Finding the pressure that gives TiSi2 (Fddd) the wanted density

To find the pressure that brings the density of TiSi2 (Fddd) to 4.276 g/cm³, within a tolerance of 0.020 g/cm³, a sequence of PBEsol calculations was run with Quantum ESPRESSO. It should be kept in mind that the available settings are limited to 0, 4, 8, 12 and 16 GPa.

The search begins at 0 GPa, where the result is 4.179 g/cm³. The result so far was too low, and since pressure raises the density, the next run used 4 GPa, which gave 4.285 g/cm³. The search is complete after two runs: 4 GPa gives 4.285 g/cm³, which meets the target. Between the calculated settings, exactly 4.276 g/cm³ would correspond to roughly 3.66 GPa.